## Screening of crystals of space group R-3 that contain oxygen for a target band gap

The search concerns which of 13 crystals of space group R-3 that contain oxygen has a band gap of 2.013 eV to within 0.100 eV. Candidates are evaluated one by one using LDA in FLEUR. The geometries used here were obtained from an earlier relaxation with r2SCAN.

The mean atomic mass of each candidate, known beforehand, is listed below.

```
candidate,mean atomic mass (u)
NaSc2FeO6,26.5
WTeO6,50.9
TiZnO3,32.2
NaY2FeO6,35.3
TiFeBi2O6,61.8
La2AlRuO6,50.2
NaSbO3,38.5
TiMnO3,30.2
AlRuBi2O6,64.2
NaLa2FeO6,45.3
La2MgWO6,58.2
ZnGeO3,37.2
BaTiO3,46.6
```

Earlier results for crystals of space group R-3 that contain oxygen show that a higher mean atomic mass mostly goes with a smaller band gap, and this trend is used to guide the choice of candidates.

For NaSbO3, chosen as the starting candidate, the band gap is found to be 2.845 eV.

The value exceeds the target, so a candidate with a higher mean atomic mass is chosen. For BaTiO3 (46.6 u), 3.514 eV is obtained.

Contrary to expectation, the result for BaTiO3 departs further from the target. The mean atomic mass thus provides only a partial guide, and the search goes on. A higher mean atomic mass is sought next because the value is too high, and TiFeBi2O6, with a mean atomic mass of 61.8 u, gives 0.000 eV.

From a straight line through the two most recent results, a mean atomic mass of about 53.1 u is expected to meet the target. WTeO6 (50.9 u) comes closest among those left and gives 1.952 eV.

This crystal is therefore the one sought, and the search was ended after four runs.